The search here runs through 11 crystals that contain selenium, looking for a density of 5.9 g/cm³ within 0.1 g/cm³. Each candidate is calculated in turn with SevenNet-l3i5, using SevenNet 0.13.0. The mean atomic mass of every candidate is already known and is listed below.

| candidate | structure | mean atomic mass (u) |
|---|---|---|
| In2CdSe4 | I-4 | 93.99 |
| Sc2GeTe2Se2 | Imm2 | 82.24 |
| TiFeCu2Se4 | I-42m | 68.34 |
| SrRuSe3 | cubic perovskite | 85.12 |
| Sn3PbSeS3 | Pm-3m | 92.31 |
| Li2Pd3SeO8 | R-3m | 38.58 |
| LiAlFe4Se8 | F-43m | 63.51 |
| Hg3PbTe2Se2 | Pm | 152.76 |
| Nb2Se5 | C2/m | 82.95 |
| PdSe | NiAs type | 92.70 |
| CdPbSeS | R3m | 107.66 |

Guided by earlier results for crystals that contain selenium, the search relies on the finding that those with a higher mean atomic mass mostly show a higher density.

Starting with Hg3PbTe2Se2, the calculation gives 7.0 g/cm³. Too high, then. Next is CdPbSeS, whose mean atomic mass of 107.66 u is lower, and it yields 7.1 g/cm³. Against expectation, CdPbSeS lands further from the target. Clearly mean atomic mass alone does not decide the outcome, and the search continues. Since the value is above the target, Sc2GeTe2Se2 follows, its mean atomic mass of 82.24 u being lower. It returns 5.1 g/cm³. A straight line through the last two results puts the target at a mean atomic mass of about 92.41 u. Of the candidates left, Sn3PbSeS3 comes nearest (92.31 u), and it gives 5.9 g/cm³. This is the crystal the search was looking for, found after four runs.